This search looks for the pressure at which the band gap of Mg2SiSnN4 (C2) comes to 3.91 eV, within 0.02 eV, using HSE06@PBE in GPAW. A relaxation with r2SCAN precedes these calculations and supplies the crystal structures. The search is limited to the settings 0, 4, 8, 12 and 16 GPa.

The search begins at 0 GPa, with a result of 3.45 eV. An extreme setting gives the first value, and that value is too low. The search therefore continues on the one remaining side with 4 GPa, which returns 3.60 eV. A straight line through the two latest results meets the target near 12.3 GPa, so the next run uses 12 GPa and returns 3.86 eV. The last step moved in the right direction but not far enough, so the next run goes further, to 16 GPa. It gives 3.98 eV. Both neighbouring settings, 12 GPa and 16 GPa, miss the tolerance, although their results lie on either side of the target of 3.91 eV. Of the two, 12 GPa is closer, with 3.86 eV. A linear estimate puts the target at about 13.7 GPa.